Which of the crystals of space group P3m1 has the wanted formation energy

We want to find, among 13 crystals of space group P3m1, a crystal whose formation energy is -1.402 eV/atom, allowing 0.050 eV/atom. The formation energy is calculated for one candidate after another with SevenNet-0+D3(BJ) in SevenNet. We already know the mean atomic mass of all candidates, as follows.

<table>
<tr><th>candidate</th><th>mean atomic mass (u)</th></tr>
<tr><td>W4Te3Se5</td><td>126.1</td></tr>
<tr><td>AlGa3Sb2As2</td><td>78.7</td></tr>
<tr><td>ScAlInN3</td><td>38.1</td></tr>
<tr><td>ZrTiSe2S2</td><td>60.2</td></tr>
<tr><td>Mg4TeSeS2</td><td>46.0</td></tr>
<tr><td>CaInAs</td><td>76.6</td></tr>
<tr><td>AlGa3In2P6</td><td>54.3</td></tr>
<tr><td>AlGa3In2N6</td><td>45.8</td></tr>
<tr><td>ScCuS2</td><td>43.2</td></tr>
<tr><td>CaZnCdTe3</td><td>100.1</td></tr>
<tr><td>LaLuY2O6</td><td>58.8</td></tr>
<tr><td>AlGa3In2Sb6</td><td>99.7</td></tr>
<tr><td>AlGa3In2As6</td><td>76.3</td></tr>
</table>

Earlier results for crystals of space group P3m1 show that those with a higher mean atomic mass mostly have a higher formation energy, and this guides the choice. Our first choice is AlGa3In2As6. The result is -0.264 eV/atom. That is too high, so we turn to a crystal with a lower mean atomic mass: ScCuS2, whose mean atomic mass is 43.2 u. It gives -1.411 eV/atom. This crystal satisfies the requirement, and we can stop after two runs.